Tuning the band gap of SrSnB2O6 (R-3) by biaxial strain in the (0001) plane

This section reports on a search for the biaxial strain in the (0001) plane at which SrSnB2O6 (R-3) attains a band gap of 3.559 eV, with a tolerance of 0.010 eV. All runs use PBE in CP2K 2026.2. Calculations can be carried out only at the following settings: 0, +1, +2 and +3 %.

The initial run was made at 0 % and produced 3.611 eV.

The first run used the setting at one end of the range, and its value came out too high. That leaves only the settings on one side, so +1 % is tried next. It gives 3.554 eV. This value agrees with the target of 3.559 eV within the tolerance, and the search ends here.